The objective is to find, among 11 iodine-doped crystals that contain tellurium, a crystal whose change in volume per atom is 0.741 % within 0.040 %. Each candidate is calculated separately with rVV10 in the unnamed code. Earlier calculations provide the distance to the site's neighbours for each candidate. These values are given in the following table.

```json
[
  {"candidate": "ZrHfTe2Se2", "crystal structure": "P2/m", "defect": "I-doped, cell of 24 atoms", "mean distance to neighbours (Å)": 3.0493},
  {"candidate": "Pt5Te2Se8", "crystal structure": "P3m1", "defect": "I-doped, cell of 60 atoms", "mean distance to neighbours (Å)": 2.7779},
  {"candidate": "Hf3Te2", "crystal structure": "I4/mmm", "defect": "I-doped, cell of 25 atoms", "mean distance to neighbours (Å)": 3.0580},
  {"candidate": "VMoTe3S", "crystal structure": "P3m1", "defect": "I-doped, cell of 24 atoms", "mean distance to neighbours (Å)": 2.7405},
  {"candidate": "SiTe2", "crystal structure": "CdI2 type", "defect": "I-doped, cell of 54 atoms", "mean distance to neighbours (Å)": 3.0867},
  {"candidate": "BiTeF", "crystal structure": "P6_3mc", "defect": "I-doped, cell of 24 atoms", "mean distance to neighbours (Å)": 3.2347},
  {"candidate": "GeSb4Te7", "crystal structure": "P-3m1", "defect": "I-doped, cell of 48 atoms", "mean distance to neighbours (Å)": 3.2475},
  {"candidate": "Hf4TaTe4S6", "crystal structure": "P-3m1", "defect": "I-doped, cell of 60 atoms", "mean distance to neighbours (Å)": 2.9670},
  {"candidate": "GeAs2Te4", "crystal structure": "R-3m", "defect": "I-doped, cell of 28 atoms", "mean distance to neighbours (Å)": 3.1987},
  {"candidate": "BiTe", "crystal structure": "P-3m1", "defect": "I-doped, cell of 36 atoms", "mean distance to neighbours (Å)": 3.3356},
  {"candidate": "HfTe2", "crystal structure": "CdI2 type", "defect": "I-doped, cell of 27 atoms", "mean distance to neighbours (Å)": 3.0407}
]
```

Earlier results for iodine-doped crystals that contain tellurium show that those with a larger distance to the site's neighbours mostly have a larger change in volume per atom. This guides the choice of the next candidate. The initial candidate is I-doped BiTe, which gives 0.952 %. With the result too high, a candidate with a smaller distance to the site's neighbours is selected, namely I-doped GeSb4Te7 at 3.2475 Å. It yields 0.734 %. This satisfies the target: I-doped GeSb4Te7 gives 0.734 %. The search ends here.